For ScAlO3 (R32), the pressure is varied until the minimum direct gap equals 4.451 eV within 0.004 eV. Each run uses LDA in Quantum ESPRESSO. The structures used here come from a prior relaxation with PBEsol. The available settings are restricted to 0, 2, 4 and 8 GPa.

A first calculation at 0 GPa gives 4.418 eV. Because the starting setting lies at the edge of the range and its result is too low, the remaining settings all lie on one side. Of these, 2 GPa is run next and yields 4.440 eV.

Continuing in the same direction, the next run is at 4 GPa. It gives 4.459 eV. Between 2 GPa and 4 GPa there is no further setting, and the target of 4.451 eV lies between their two results. Neither result is within the tolerance. The best available result is 4.459 eV for 4 GPa. A straight line through both results crosses 4.451 eV at about 3.2 GPa.